We want the biaxial strain in the (111) plane at which the density of CaO (rock salt) comes to 3.601 g/cm³, give or take 0.008 g/cm³, and we are finding it with LDA in Quantum ESPRESSO. We can carry out the calculations at -1.6, -0.8, 0, +0.8 and +1.6 %, and at no other settings.

First up is the run at 0 %, which gives 3.564 g/cm³. Our current value is too low, and stretching a crystal usually lowers its density. That tells us which side to search, so the next setting was -0.8 %, giving 3.603 g/cm³. With that inside the tolerance, we can stop. The search used two runs altogether.